The aim is to identify, among 11 crystals that contain vanadium, a crystal whose bulk modulus is 207.25 GPa to within 5.00 GPa. Candidates are calculated one after another with MACE-MPA-0+D3(BJ) using MACE 0.3.16.

Earlier calculations give the following values of volume per atom for the candidates.

```
candidate  structure  volume per atom (Å³)
LuV2BiO8         I-4                12.205
VAlO4           Cmmm                 9.469
VCu3Se3S         R3m                20.172
TiVO4         P2_1/m                16.736
Li2NbVO6         R-3                10.111
TiVP4O14          P1                13.092
Li2TaVO6         R-3                10.044
VSnS4           P3m1                19.667
ErYV2O8          I-4                11.991
Ti3VO8            Cm                12.031
VAsO5         Pmn2_1                13.115
```

Earlier results for crystals that contain vanadium show that those with a larger volume per atom mostly have a lower bulk modulus. This guides the choice of the next candidate.

TiVP4O14 is taken first. Its bulk modulus comes out as 55.10 GPa. This result is too low. A crystal with a smaller volume per atom is therefore next. This is VAlO4, with a volume per atom of 9.469 Å³. It gives 207.40 GPa. With this result the target of 207.25 GPa is met within the tolerance, and this crystal is therefore the answer.